This section locates, by SevenNet-l3i5 calculations in SevenNet 0.13.0, the strain along [001] under uniaxial stress for which the density of ZnCdSn2O6 (Cm) equals 6.07 g/cm³ within 0.01 g/cm³. Calculations are available only at -2.25, -1.5, -0.75 and 0 %.

We begin at -2.25 %, which gives 6.17 g/cm³. The value so far is too high. Since stretching a crystal usually lowers its density, the next run used -0.75 %, which gave 6.10 g/cm³. The linear estimate from the last two runs places the target near -0.11 %. We run at 0 %, the closest available setting, and obtain 6.07 g/cm³. The target of 6.07 g/cm³ is thus met within the tolerance, and the search stops here.